To find which of 12 crystals that contain zinc reaches a mean nearest-neighbour distance of 1.4534 Å within 0.0300 Å, the candidates are calculated in turn with PBE+D3 in CP2K. Each candidate's mean atomic mass is already known. The table below lists these values.

\begin{tabular}{lrr}
\hline
candidate & structure & mean atomic mass (u) \\
\hline
ZnS & zinc blende & 48.72 \\
Zn2Cd2Te3S & Cm & 96.30 \\
ZnTe & zinc blende & 96.49 \\
Sr2ZnBi2 & Ibam & 131.72 \\
La6ZnPbC2 & P4/mmm & 113.01 \\
ZnBi2S4 & I-42d & 87.37 \\
Zn3HgTe4 & P3m1 & 113.39 \\
Zn2Cd2SeS3 & Amm2 & 66.34 \\
Zn5HgS6 & P3m1 & 59.99 \\
MgZn3Cd2O6 & Cm & 45.10 \\
ZnO & zinc blende & 40.69 \\
ZnCO3 & R-3c & 25.08 \\
\hline
\end{tabular}

Previous results for crystals that contain zinc point to a common trend, in which candidates with a higher mean atomic mass mostly have a larger mean nearest-neighbour distance. This trend is used to pick the next candidate.

Starting with Sr2ZnBi2, the calculated mean nearest-neighbour distance is 3.0321 Å. The result is above the target. The search therefore moves to a crystal with a lower mean atomic mass, ZnCO3 (25.08 u), which gives 1.4680 Å. With this result inside the tolerance, the crystal is identified, and the workflow stops after two runs.